## Searching crystals of space group I4_1/a for a target formation energy

Target: a formation energy of −2.249 eV/atom, tolerance 0.080 eV/atom, among 8 crystals of space group I4_1/a. The calculations use r2SCAN+D3(BJ) in the unnamed code and treat one candidate at a time.

From earlier calculations, the candidates have the following mean nearest-neighbour distances:

```
candidate  mean nearest-neighbour distance (Å)
LuNbO4                                   1.942
YVO4                                     1.824
BaWS4                                    2.362
LuBiO4                                   2.070
LuSbO4                                   1.959
SiGeS4                                   2.158
ScVO4                                    1.801
SiGeO4                                   1.661
```

In crystals of space group I4_1/a, a larger mean nearest-neighbour distance usually comes with a higher formation energy, according to earlier results. The search relies on this.

The first candidate is SiGeS4, with a formation energy of −0.620 eV/atom. That is too high, so the next candidate has a smaller mean nearest-neighbour distance: ScVO4, at 1.801 Å. It gives −3.144 eV/atom. By a straight line through the last two results, the target lies near a mean nearest-neighbour distance of 1.928 Å. Closest among those left is LuNbO4 with 1.942 Å, and it gives −3.454 eV/atom. For LuNbO4, the value moves the wrong way. The mean nearest-neighbour distance alone does not settle the outcome. Since the value is too low, we choose LuBiO4, whose mean nearest-neighbour distance is larger at 2.070 Å. Its result is −2.228 eV/atom. The value falls within the tolerance, which makes this the crystal the search looks for.